# Adjusting pressure to reach a target lattice parameter a in AlN (wurtzite)

The aim is to find the pressure at which the lattice parameter a of AlN (wurtzite) reaches 3.1281 Å, within 0.0010 Å, using PBE calculations in GPAW 26.7.0. Runs are possible only at the following settings: 0, 1.5, 3, 4.5 and 6 GPa.

Starting at 0 GPa, the calculation gives 3.1361 Å. Our value at this stage is too high, and pressure usually shortens the lattice parameters. The next setting is therefore 1.5 GPa, with a result of 3.1286 Å. That is close enough to 3.1281 Å, and the search stops after two runs.